Which of 13 crystals that contain indium had an effective hole mass of 0.69 mₑ, within 0.06 mₑ? We calculated one candidate after another with r2SCAN in the unnamed plane-wave code.

The table below lists the band gap of each candidate from earlier calculations.

| candidate | structure | band gap (eV) |
|---|---|---|
| Li2In2SeS3 | C2 | 2.499 |
| Y2Al2InN5 | R3m | 1.063 |
| ScInGe2O7 | C2 | 3.654 |
| AlGaInSb3 | Cm | 0.684 |
| Al2GaIn3N6 | P31m | 1.178 |
| Sc3In2N5 | R-3m | 1.567 |
| NaLiIn4Ag2S8 | C2 | 1.635 |
| AlIn4Sb5 | Cm | 0.388 |
| Al2GaInCu4O8 | C2/m | 1.574 |
| InTlS2 | I4/mcm | 1.244 |
| YGa2InO6 | P-3m1 | 2.561 |
| ScAlIn4As6 | P3m1 | 0.865 |
| GaInAg2Se4 | P222_1 | 0.607 |

In earlier results for crystals that contain indium, the effective hole mass was mostly larger when the band gap was larger. The candidates were chosen with this in mind.

We started with InTlS2, which gave 0.62 mₑ. Too low: the next choice was Sc3In2N5, whose band gap was larger at 1.567 eV. The result was 0.42 mₑ. Against the rule, the result for Sc3In2N5 was further from the target. Factors other than the band gap played a part, and the search went on. Since the result was too low, we chose NaLiIn4Ag2S8, with a larger band gap of 1.635 eV. It gave 0.66 mₑ. This crystal was the one sought, which ended the search.